The search covers 9 crystals that contain titanium and looks for a formation energy of -0.529 eV/atom, allowing 0.040 eV/atom. Candidates are calculated singly with PET-OMat-S, using UPET.

The following table gives the mean nearest-neighbour distance of the candidates, taken from calculations made earlier.

```
candidate             mean nearest-neighbour distance (Å)
Ti3Pd3Si2Ge (P-62m)                                2.5273
TiW (P4/mmm)                                       2.6622
Hf3Ti3Al6C10 (P-3m1)                               2.0970
Zr4Ti4Cu3Ag (I4mm)                                 2.7730
TiPtN2 (R-3m)                                      2.1522
Hf2TiCN2 (P-3m1)                                   2.2332
TiAgRu2 (I-4m2)                                    2.7439
TiPdSi2 (Pmn2_1)                                   2.5562
Ti3GeC2 (P6_3/mmc)                                 2.2229
```

Among crystals that contain titanium, earlier results show that those with a larger mean nearest-neighbour distance mostly have a higher formation energy. This guides the choice of the next candidate.

1. The first calculation, for TiPtN2, yields -0.132 eV/atom.
2. This is too high, so the next candidate should have a smaller mean nearest-neighbour distance. The choice is Hf3Ti3Al6C10, whose mean nearest-neighbour distance is 2.0970 Å, and it gives -0.564 eV/atom.

The result matches the target of -0.529 eV/atom within the tolerance, so the search stops with this crystal.